At which isotropic strain does the pressure of HfS2 (CdI2 type) reach -2.2 GPa, to within 0.2 GPa? We answer this with PBEsol calculations in the unnamed plane-wave code. We can run the calculations at -3, -2, -1.5, -1, -0.5, +1, +1.5, +2, +2.5 and +3 %, and at no other settings.

At -1 %, the first result is 1.7 GPa. Our value is too high. It is known that compressing the lattice raises the pressure. Following that, we try +1 % and obtain -1.5 GPa. From the last two runs, a linear estimate places the target at about +1.44 %. At +1.5 %, the nearest available setting, we obtain -2.1 GPa. At +1.5 %, the result of -2.1 GPa meets the target of -2.2 GPa, after three runs.